For CdCu2GeSe4 (I-42m), the biaxial strain in the (001) plane is sought at which the density comes to 6.046 g/cm³ (within 0.008 g/cm³). Calculations with LDA in CP2K were used for this. The available settings are limited to -3.6, -2.4, -1.2 and 0 %.

A first calculation was made at 0 %, giving 5.882 g/cm³. The value so far is too low. Since stretching a crystal usually lowers its density, the next run uses -1.2 %, which gives 5.931 g/cm³.

From a straight line through the two most recent results, the target should be met near -4.0 %. The run was made at -3.6 %, the nearest possible setting, giving 6.041 g/cm³. The target of 6.046 g/cm³ is thus met within tolerance, and the search stops here.